### Adjustment of strain along [010] under uniaxial stress to reach a specified mean nearest-neighbour distance for ZrCr4Mo3N8 (Cm)

For ZrCr4Mo3N8 (Cm), the strain along [010] under uniaxial stress yielding a mean nearest-neighbour distance of 2.036 Å to within 0.001 Å is sought. PBEsol calculations with the unnamed plane-wave code are used for this purpose. Calculations were restricted to -3.6, -2.4, -1.2 and 0 %.

A value of 2.046 Å results from the initial calculation at 0 %. -1.2 % was tried next, because the value so far was too high and stretching a crystal usually moves its atoms apart. It gave 2.043 Å. From a straight line through the two most recent results, the target is expected at about -4.0 %. At -3.6 %, the nearest available setting, 2.036 Å is obtained. The tolerance is therefore satisfied, and the search was completed after three runs.